Screening films that contain indium for a target electron affinity

Among 11 films that contain indium, a crystal is sought whose electron affinity equals 3.76 eV to within 0.05 eV. Candidates are calculated one after the other with PBEsol in the unnamed code. For each candidate, the band gap has been obtained in earlier calculations. These values are as follows.

```
candidate          crystal structure                     film  band gap (eV)
GaInN2(010)                       Cm                    5.0 Å            0.6
ScZnInO4(11-20)                  R3m                    8.5 Å            1.9
Ga3InSb2AsP(010)                  Cm                    4.2 Å            1.3
GaInSbAs(11-20)                 P3m1                    4.3 Å            1.5
GaInAs2(11-20)                   R3m                   12.5 Å            0.7
AlIn4Sb2P3(010)                   Cm                    8.5 Å            1.1
GaIn2AsP2(010)                    Cc                   12.3 Å            1.0
InI(010)                           –  12 Å, In at the surface            1.3
AlGaInP3(11-20)                 P3m1                    5.9 Å            0.5
InHgPSe(11-20)                   R3m                   10.5 Å            0.8
In5Sb2AsP2(11-20)                R3m                    6.5 Å            0.4
```

Within films that contain indium, earlier results show a smaller electron affinity mostly accompanying a larger band gap, which guides the selection.

A first calculation for InHgPSe(11-20) yields 4.53 eV. With the value too high, GaInSbAs(11-20) is chosen next for its larger band gap of 1.5 eV. Its result is 3.74 eV. This crystal is the one looked for, and no further candidates need to be examined.